## Finding the thickness of a film with (001) faces that gives MgO (rock salt) a set minimum direct gap

At which thickness of a film with (001) faces does MgO (rock salt) reach a minimum direct gap of 3.29 eV, within 0.02 eV? PBE calculations in VASP answer this. Only the settings 4.2, 8.5, 12.7 and 17 Å are available for runs.

The run at 8.5 Å comes out at 3.52 eV.

Too high, so a probe at 17 Å follows and gives 3.63 eV.

Wrong direction, so the next run goes to the other side, at 4.2 Å: 3.30 eV.

This matches 3.29 eV within the tolerance. The search ends after three runs.